Screening crystals of four elements for a target maximum zone-centre phonon frequency without LO shift

The question is which of 13 crystals of four elements has a maximum zone-centre phonon frequency without LO shift of 964.11 cm⁻¹, within 20.00 cm⁻¹. I calculate the maximum zone-centre phonon frequency without LO shift for one candidate at a time with PBEsol in VASP 6.6.1.

The mean atomic mass is already known for each candidate:

```
candidate	mean atomic mass (u)
MgHg2AsP (P3m1)	106.28
RbTlPtI6 (F-43m)	138.48
In4Sb2AsP (P3m1)	101.09
Li2CdSnS4 (I-42m)	46.66
YScInN3 (P3m1)	48.45
Ba2LaTaO6 (Pmm2)	69.05
TiNb2CN2 (P-6m2)	45.62
TiMoN2O2 (C2/m)	33.97
BaHf2SnO6 (Pmm2)	70.90
NaLiAl2Se4 (C222_1)	49.97
Zn2Cd2SeS3 (P3m1)	66.34
Y3Sc2AlN6 (P2/m)	38.97
In5SbAs2P2 (Imm2)	90.77
```

I guide the choice by a trend seen in earlier results for crystals of four elements: those with a higher mean atomic mass mostly have a lower maximum zone-centre phonon frequency without LO shift. For the first candidate, Zn2Cd2SeS3, the result is 331.45 cm⁻¹. Since the result falls short of the target, I choose TiMoN2O2, with a lower mean atomic mass of 33.97 u. It yields 968.00 cm⁻¹. That matches the target of 964.11 cm⁻¹ within the tolerance, and I stop after two runs.